Among crystals of space group I4mm, a crystal with the right bulk modulus

Calculations with PBEsol in the unnamed plane-wave code, one candidate at a time, are used to find which of 11 crystals of space group I4mm has a bulk modulus of 151 GPa, allowing 10 GPa. Each candidate's mean nearest-neighbour distance has been calculated before, and those values are collected below.

```
candidate  mean nearest-neighbour distance (Å)
LaBiTeO2                                  2.56
AlNiAg                                    2.51
Fe2SiGe3                                  2.40
SrMg2InSn                                 3.00
Ti2NbCN2                                  2.10
BaSr3Sb2O                                 2.88
TiTaNbN3                                  2.12
Al3NiRu                                   2.51
KNa2AgO2                                  2.19
AlCuRu                                    2.53
Th4Se3SO4                                 2.61
```

Past results for crystals of space group I4mm suggest that a larger mean nearest-neighbour distance mostly comes with a lower bulk modulus. The search leans on that tendency when picking candidates.

1. For TiTaNbN3, the first crystal tried, the result is 330 GPa.
2. Being too high, the result points towards a larger mean nearest-neighbour distance, so Th4Se3SO4 is tried next. Its mean nearest-neighbour distance is 2.61 Å, and it yields 134 GPa.
3. On a linear estimate from the last two results, the target lies at a mean nearest-neighbour distance near 2.57 Å. LaBiTeO2, with 2.56 Å, is the closest of the remaining crystals and gives 74 GPa.
4. With LaBiTeO2, the value went the wrong way, which shows that the mean nearest-neighbour distance is not the only thing that matters. Even so, the search carries on. Being too low, the result points towards a smaller mean nearest-neighbour distance, so Fe2SiGe3 is tried next. Its mean nearest-neighbour distance is 2.40 Å, and it yields 151 GPa.

That is within the tolerance, so this crystal is the one the search was looking for, found after four runs.